### Adjusting strain along [001] under uniaxial stress to reach a target minimum direct gap in YGaIn2N4 (Pm)

Using PBEsol in SIESTA, runs on YGaIn2N4 (Pm) are made at several values of strain along [001] under uniaxial stress until the minimum direct gap comes to 0.857 eV, within 0.007 eV. The accessible settings are limited to -2, -1, 0, +1 and +2 %, and the answer is therefore confined to these values.

A first calculation was made at 0 %. It gave 0.787 eV.

As the value is too low and the direction is not yet known, a second point was calculated at -2 %. The result was 0.854 eV.

This result falls within the accepted tolerance around the target of 0.857 eV. No further setting was tested.